Which of these 11 crystals that contain nitrogen has an effective hole mass of 0.70 mₑ, within 0.04 mₑ? We find out by calculating effective hole mass for one candidate after another with r2SCAN in VASP.

Let's start from what we have: the band gap of every candidate, known from earlier calculations.

```
candidate   structure  band gap (eV)
Hf5GeN8          R-3m            1.1
Al5GaP4N2          Cm            0.6
Li5GaTeN2      P4/mmm            0.9
YAl2CNO          R-3m            0.6
Si3Ge3N8         P31c            4.1
Y3Sc2GaN6          Cm            0.8
Sc4AlIn2N7       I4mm            0.5
CsCN             Amm2            4.7
Sc2AlIn2N5       C2/m            2.0
MgSi2SnN4          Cm            1.2
Y2ScInN4           Cm            1.4
```

Earlier results for crystals that contain nitrogen show that those with a larger band gap mostly have a larger effective hole mass. We can use that to guide the choice. We begin with Al5GaP4N2 and get an effective hole mass of 0.63 mₑ. Too low. Next is Y3Sc2GaN6, whose band gap is larger at 0.8 eV, and it gives 0.44 mₑ. So Y3Sc2GaN6 took us further from the target, even though band gap said otherwise. Band gap is only a rough guide, and the search continues. Since the result is below the target, we pick Y2ScInN4 with its larger band gap of 1.4 eV. That gives 0.62 mₑ. A linear estimate from the last two runs points to a band gap of around 1.7 eV. So next is Sc2AlIn2N5, at 2.0 eV, and the result is 0.72 mₑ. So this is the crystal we were looking for.